For Al4Ga2Sb3As3 (Pm), the question is which share of As replaced by P brings the Debye temperature to 326.5 K, within 2.0 K. This is answered by calculations with PBEsol in the unnamed plane-wave code. Runs are limited to 0, 33.3, 66.7 and 100 %, and no intermediate settings are available.

We begin at 66.7 %, which gives 331.7 K. This is too high, and a single run does not show which way to go, so a second run is made at 0 %. It gives 308.4 K. With the target between the values at 0 % and 66.7 %, the next setting is 33.3 %, lying between them. The result is 319.4 K. No setting meets the tolerance. The target of 326.5 K lies between the results for the neighbouring settings 33.3 % and 66.7 %, but neither is close enough. The closer of the two is 66.7 %, with 331.7 K, and a straight line between the two results reaches the target at about 53 %.